### Screening crystals of space group R3m for a target transverse speed of sound

This search covers 12 crystals of space group R3m. The target is a transverse speed of sound of 4.91 km/s, within 0.10 km/s. PET-OMat-S calculations in UPET 0.3.1 are run for one candidate at a time. For every candidate, the mean atomic mass is known in advance. It is listed below.

| candidate | mean atomic mass (u) |
|---|---|
| Mg2TeSe | 63.80 |
| GaAlN2 | 31.18 |
| Ti3VWC5 | 43.84 |
| CoCuPt2 | 128.16 |
| DyLuZn17 | 76.26 |
| AlGaIn3N5 | 51.12 |
| MgMnTe2 | 83.61 |
| Ga7Sb4P3 | 76.29 |
| Al5BiSb4 | 83.09 |
| B5SbAs3P | 43.16 |
| Si9Sn | 37.15 |
| In2TeC | 92.31 |

Among crystals of space group R3m, a higher mean atomic mass mostly goes with a lower transverse speed of sound. The search uses this rule to choose the next candidate.

The first candidate is Mg2TeSe. Its transverse speed of sound comes out as 1.95 km/s. This is too low. A crystal with a lower mean atomic mass is next: GaAlN2, with 31.18 u. It gives 4.98 km/s. The search stops at GaAlN2. Its value of 4.98 km/s lies close enough to 4.91 km/s.